The task is to find the biaxial strain in the (001) plane that brings the density of HfSiO4 (P2_1) to 3.789 g/cm³, within 0.020 g/cm³, using PBEsol in the unnamed code. Before guessing, remember that the setting can only be -3, -2, -1 and 0 %, because those are the runs we are able to do.

Starting with 0 %, the result is 3.604 g/cm³. Here is the reasoning. The value is too low, and stretching a crystal usually lowers its density. Following that, we pick -1 % and get 3.675 g/cm³. If the change were linear, the target would be at about -2.6 %. Nearest to that is -3 %, and the run there gives 3.831 g/cm³. Drawing a straight line through these two points, the target falls at roughly -2.5 %. We go to -2 %, the closest setting we can use, and get 3.751 g/cm³. So the search ends without a hit. -3 % and -2 % are neighbours, and 3.789 g/cm³ falls between their results, but neither is within the tolerance. The closer one is -2 %, at 3.751 g/cm³. A straight line between the two reaches 3.789 g/cm³ at about -2.5 %.